To find which of 9 crystals of three elements has a Young's modulus of 119.40 GPa within 10.00 GPa, I calculated the Young's modulus for one candidate at a time with PBEsol+D3(BJ) in SIESTA. The volume per atom of every candidate is available from previous calculations, listed below.

| candidate | structure | volume per atom (Å³) |
|---|---|---|
| AlInAs2 | P3m1 | 25.12 |
| GeSiC2 | P3m1 | 11.09 |
| MgCdTe2 | P-4m2 | 33.14 |
| LuAl3O6 | R3 | 9.42 |
| MgCdS2 | P-4m2 | 23.37 |
| Ca4Te3Se | Pm-3m | 28.66 |
| Sr3MgO4 | Pm-3m | 15.17 |
| Ga2AsP | P-4m2 | 21.24 |
| MgCdSe2 | P-4m2 | 26.91 |

Looking at earlier results for crystals of three elements, the ones with a larger volume per atom mostly show a lower Young's modulus, so the volume per atom serves as a guide in the choice.

I started with GeSiC2, which gives 397.44 GPa. The result is above the target, so I moved to a crystal with a larger volume per atom, namely Ca4Te3Se (28.66 Å³). That gives 76.28 GPa. A straight line through the last two results puts the target at a volume per atom of about 26.30 Å³. Of the remaining candidates, MgCdSe2 comes nearest (26.91 Å³), and it gives 37.75 GPa. With MgCdSe2 the value went the wrong way, which shows that the volume per atom is not the only factor. To bring the value up, the next candidate needs a smaller volume per atom. That is Ga2AsP, with 21.24 Å³, which gives 117.64 GPa. So this crystal is the one, found after four runs.